The aim is to find the pressure at which the lattice parameter c of NbCo2 (P6_3/mmc) reaches 15.29 Å, within 0.02 Å. Calculations with r2SCAN in VASP 6.6.1 answer this. Calculations could be carried out at 0, 5, 10 and 20 GPa and at no other settings.

At 20 GPa, the calculation yields 15.05 Å.

The result so far is too low. It is known that pressure usually shortens the lattice parameters. The next run therefore uses 5 GPa. It gives 15.30 Å.

This value meets the target of 15.29 Å within the tolerance. The search is complete.